For GaInN2 (R-3m), I searched for the biaxial strain in the (0001) plane that gives a band gap of 0.534 eV within 0.020 eV, using calculations with PBE+D3 in VASP 6.6.1. Only -3, -2, -1 and 0 % could be used as settings in my runs.

I started at 0 % and got 0.503 eV.

Since I had started at one end of the range and the result was too low, I could only move in one direction. I chose -1 % next, and it gave 0.586 eV.

So the search ended here. The settings -1 % and 0 % are next to each other, and their results bracket 0.534 eV without either being close enough. I report 0 % as the closest, with 0.503 eV. Drawing a straight line between the two results, I estimate that the target would be reached at about -0.4 %.